The band gap of crystals of two elements: picking a crystal that meets a target

We are looking for a band gap of 3.926 eV, within 0.200 eV, among 15 crystals of two elements. The band gap is calculated for one crystal at a time, with HSE12s in VASP. Before these calculations, the crystal structures had been relaxed with r2SCAN+D3(BJ).

The candidates and their known mean atomic mass are as follows.

| candidate | structure | mean atomic mass (u) |
|---|---|---|
| CS2 | rutile | 25.38 |
| Se2C | rutile | 56.65 |
| As2Te3 | C2/m | 106.53 |
| Te2S | Fmmm | 95.75 |
| HfTe2 | CdI2 type | 144.56 |
| NbTe2 | CdI2 type | 116.04 |
| AlSe | P-6m2 | 52.98 |
| GaTe | C2/m | 98.66 |
| SiS2 | Ibam | 30.74 |
| PbO | P4/nmm | 111.60 |
| GaTe | NiAs type | 98.66 |
| SnO | P4/nmm | 67.35 |
| Te2C | rutile | 89.07 |
| In2Se3 | P-3m1 | 93.31 |
| InSe | P-6m2 | 96.90 |

Earlier results for crystals of two elements show that those with a higher mean atomic mass mostly have a smaller band gap. We use this to guide the choice. We start with Te2C, which gives 1.570 eV. Being below the target, the result points to a lower mean atomic mass. For SiS2 (mean atomic mass 30.74 u), the calculation gave 3.864 eV. So this crystal is the one we were looking for.